# Identifying crystals of three elements with a target bulk modulus

Using MACE at the MACE-MPA-0 level, we calculate the bulk modulus of 8 crystals of three elements one at a time until a value of 30 GPa, within 3 GPa, is found. For each candidate, the mean nearest-neighbour distance is already available from earlier calculations and is reported below.

```json
[
  {"candidate": "LaSi2Ge2", "structure": "P-3m1", "mean nearest-neighbour distance (Å)": 2.601},
  {"candidate": "Mn3AlC", "structure": "Pm-3m", "mean nearest-neighbour distance (Å)": 2.077},
  {"candidate": "Co2AuSn", "structure": "P4/mmm", "mean nearest-neighbour distance (Å)": 2.703},
  {"candidate": "CdGeP2", "structure": "I-42d", "mean nearest-neighbour distance (Å)": 2.420},
  {"candidate": "LaYCl6", "structure": "P-3", "mean nearest-neighbour distance (Å)": 2.830},
  {"candidate": "Si9GeSn2", "structure": "P31m", "mean nearest-neighbour distance (Å)": 2.418},
  {"candidate": "MgZn5Se6", "structure": "Cm", "mean nearest-neighbour distance (Å)": 2.495},
  {"candidate": "Ti3AlNi4", "structure": "Im-3m", "mean nearest-neighbour distance (Å)": 2.583}
]
```

Previous results for crystals of three elements reveal an inverse correlation: those with a larger mean nearest-neighbour distance mostly exhibit a lower bulk modulus. This informs the order of evaluation.

We begin with Mn3AlC, for which the bulk modulus is 165 GPa. With the value too high, a larger mean nearest-neighbour distance is sought, and Co2AuSn (2.703 Å) is selected. It returns 131 GPa. As this exceeds the target, a crystal with a larger mean nearest-neighbour distance is chosen next: LaYCl6, with 2.830 Å, which gives 31 GPa. The target is met by LaYCl6, at 31 GPa, after three runs.